# Identification of a crystal with a target longitudinal speed of sound among crystals of space group Pm-3m that contain chlorine

Among 11 crystals of space group Pm-3m that contain chlorine, the one with a longitudinal speed of sound of 2.87 km/s, within 0.07 km/s, was sought. The longitudinal speed of sound was calculated for one candidate at a time at the PBEsol level with Quantum ESPRESSO.

Values of the mean nearest-neighbour distance are available from earlier calculations for all candidates and are collected in the following table.

```
candidate,mean nearest-neighbour distance (Å)
Rb4BrCl3,3.31
Na4Br3Cl,2.93
Sr3NCl3,2.83
CsK3Cl4,3.23
K4ClF3,2.82
Na4ICl3,2.94
Sr3AsCl3,3.01
Cs3KCl4,3.39
Sr3PCl3,2.98
Li3AgCl4,2.62
Sr3SbCl3,3.10
```

Candidates were selected with the help of earlier results for crystals of space group Pm-3m that contain chlorine, which show that a larger mean nearest-neighbour distance mostly coincides with a lower longitudinal speed of sound.

1. The search was started with Li3AgCl4, giving 4.51 km/s.
2. The value being above the target, the next candidate was Sr3SbCl3, which has a larger mean nearest-neighbour distance (3.10 Å). It gave 4.03 km/s.
3. Since the value exceeded the target, Cs3KCl4, with a larger mean nearest-neighbour distance of 3.39 Å, was calculated next, yielding 2.84 km/s.

With this value, the crystal sought was found, and no further candidates were examined.